Runs with PBEsol in Quantum ESPRESSO determine the biaxial strain in the (010) plane at which Ga2B3N5 (Cm) has a band gap of 2.703 eV, within 0.020 eV. Only the settings -1.5, -0.75, 0, +0.75 and +1.5 % are available for this search.

At 0 %, the first calculation gives 2.851 eV. This is above the target. One run does not show which way to move, so a second run follows at -0.75 %. It gives 2.948 eV. Reversing direction, the search tries +0.75 %, which yields 2.756 eV. By a linear estimate from the last two runs, the target lies at about +1.16 %. At the nearest setting, +1.5 %, the result is 2.663 eV. The settings +0.75 % and +1.5 % are neighbours, and the target of 2.703 eV lies between their results, but neither result falls within the tolerance. The closest is +1.5 %, with 2.663 eV. A straight line between the two results reaches the target at about +1.18 %.